Aim: find the pressure at which SrS (rock salt) has a band gap of 3.94 eV, within 0.01 eV, using G0W0@PBE in ABINIT. Before these calculations, the crystal structures had been relaxed with r2SCAN. Calculations can be done at 0, 1.5, 3 and 4.5 GPa and at no other settings.

A first run at 0 GPa yields 4.08 eV. Because the first run already sits at the end of the available range and its result is too high, the search continues on the one remaining side with 1.5 GPa, which yields 4.02 eV. A straight line through the last two runs reaches the target at about 3.5 GPa. The nearest available setting, 3 GPa, gives 3.94 eV. With this result inside the tolerance, the search is complete.